Which of 10 crystals of four elements has a band gap of 1.01 eV, within 0.07 eV? To answer this, we calculate the band gap with PBEsol in GPAW, one candidate at a time. Before these calculations, the structures had been relaxed with another method, r2SCAN. For each candidate we already know the mean atomic mass, as the following table shows.

```
candidate,structure,mean atomic mass (u)
YAl2BiO6,P-3m1,44.8
Al3SbAsP,Imm2,51.4
HfPtP2Cl2,P2/m,84.4
B3SbAsP,P3m1,43.3
Cd4TeSeS2,Pm,90.0
ZnCdSeS,R3m,72.2
LiGeBO4,I-4,22.1
AlCuRuW,Pmmm,93.9
Al4As2PN,Pmm2,37.8
ZnGaNO,Pmc2_1,41.3
```

The choice is guided by earlier results for crystals of four elements. In these, a higher mean atomic mass mostly comes with a smaller band gap. We begin with AlCuRuW. Its band gap comes out as 0.00 eV. As the value falls short of the target, a crystal with a lower mean atomic mass is chosen next. This is ZnCdSeS, at 72.2 u, and the result is 1.02 eV. That is close enough to 1.01 eV, and the search ends with this crystal.